**Finding a given mean nearest-neighbour distance among crystals of space group P3m1 that contain arsenic**

This entry searches 9 crystals of space group P3m1 that contain arsenic for one whose mean nearest-neighbour distance is 2.1308 Å to within 0.0200 Å. Candidates are calculated one after another with SevenNet-0, using SevenNet 0.13.0. The candidates are listed below together with their known mean atomic mass.

```
candidate   mean atomic mass (u)
Ga3Sb2As                   87.94
In3Sb2As                  110.48
Ga2InSb2As                 95.45
AlGa3As3N                  59.37
B2SbAs                     54.58
In2SbAs                   106.58
AlIn3As3N                  76.28
Al3Sb2As                   66.56
ScGaInAs3                  75.71
```

Among crystals of space group P3m1 that contain arsenic, a higher mean atomic mass has generally gone together with a larger mean nearest-neighbour distance in earlier results, which helps to decide which candidate to try.

1. The calculation for ScGaInAs3, the first candidate, yields a mean nearest-neighbour distance of 2.5728 Å.
2. As the result is too high, the search moves to a lower mean atomic mass and takes B2SbAs (54.58 u), which comes out at 2.1381 Å.

The value is close enough to the target of 2.1308 Å, so the search ends with this crystal.